Calculations with PBE in VASP 6.6.1 are used to find out at which strain along [0001] under uniaxial stress the uniaxial stress of TaMo2C3 (P-6m2) equals 5.751 GPa, within 1.000 GPa. Only the following settings are available for runs: -1.6, -0.8, +0.8 and +1.6 %.

At -0.8 %, the starting point, the result is -6.098 GPa. Because more stretching needs more tensile stress, a result that is too low points toward +1.6 %. Running at +1.6 %, we obtain 11.310 GPa. A straight line through the last two runs reaches the target at about +0.83 %. The nearest available setting is +0.8 %, which gives 5.778 GPa. The value falls within the tolerance, so no further runs are needed. In all, the search took three runs.

It helps to see all the runs together. The table gives them in the order in which they were done.

\begin{tabular}{lr}
\hline
strain (\%) & uniaxial stress (GPa) \\
\hline
-0.8 & -6.098 \\
1.6 & 11.310 \\
0.8 & 5.778 \\
\hline
\end{tabular}